Calculations with PBEsol in the unnamed plane-wave code are used, one candidate at a time, to find which of 11 bismuth-doped crystals reaches a change in volume per atom of 1.714 %, allowing 0.200 %.

Values of the distance to the site's neighbours from earlier calculations are available for all candidates and are shown below.

| candidate | crystal structure | defect | mean distance to neighbours (Å) |
|---|---|---|---|
| SnSiO4 | C222_1 | Bi-doped, cell of 24 atoms | 2.114 |
| CuBC4N4 | P-43m | Bi-doped, cell of 40 atoms | 2.423 |
| AlGa2As3 | Imm2 | Bi-doped, +0.75% biaxial strain in the (001) plane, cell of 30 atoms | 2.658 |
| Si2GeSn | P3m1 | Bi-doped, cell of 36 atoms | 2.771 |
| Sr2SnO4 | Cmce | Bi-doped, cell of 28 atoms | 2.204 |
| Co2CuS4 | spinel | Bi-doped, cell of 28 atoms | 2.554 |
| Mg2Ge | antifluorite | Bi-doped, cell of 48 atoms | 2.904 |
| BaRuO3 | R-3m | Bi-doped, cell of 30 atoms | 2.333 |
| InAg2BSe4 | I-4 | Bi-doped, cell of 32 atoms | 2.362 |
| VO2 | P4_2/mnm | Bi-doped, cell of 24 atoms | 2.227 |
| Hg4TeS3 | P-43m | Bi-doped, cell of 32 atoms | 2.761 |

Among bismuth-doped crystals, a larger distance to the site's neighbours has generally gone together with a smaller change in volume per atom in earlier results, which helps to decide which candidate to try.

The search opens with Bi-doped Mg2Ge, for which the result is 1.354 %. Since the result lies below the target, the next candidate should have a smaller distance to the site's neighbours. The crystal Bi-doped Si2GeSn, with 2.771 Å, gives 1.751 %. With this the result falls inside the tolerance, which identifies the crystal that was looked for.